The target is a volume per atom of 11.60 Å³, within 0.60 Å³. There are 14 crystals that contain phosphorus to choose from. Candidates are calculated one by one, using PBEsol in VASP. Each candidate comes with a known mean atomic mass. The values are listed here.

```
candidate          mean atomic mass (u)
Hf2TiP2O (I4/mmm)                  80.5
BaPd2AsP (P4mm)                    91.2
BP (R-3m)                          20.9
NbPO5 (Pnma)                       29.1
TaNb3P4 (Imm2)                     72.9
In4AsP3 (Cm)                       78.4
Ga5As2P3 (C2)                      59.1
Sr2GaPN4 (P4mm)                    41.5
Al2GaP2N (P3m1)                    33.3
CaHgP (P-62m)                      90.5
Na2Mn2AsP (P4mm)                   43.6
Ni3P (P6_3/mmc)                    51.8
BaCd2AsP (P4mm)                    93.6
Y2AuP3 (P-6m2)                     78.0
```

Earlier results for crystals that contain phosphorus show a trend. Those with a higher mean atomic mass mostly have a larger volume per atom. This guides the choice. The search begins with BaCd2AsP. The volume per atom is 29.14 Å³. The value is too high. The next crystal, BP, has a lower mean atomic mass: 20.9 u. It gives 11.60 Å³. This crystal meets the target of 11.60 Å³. The search is complete.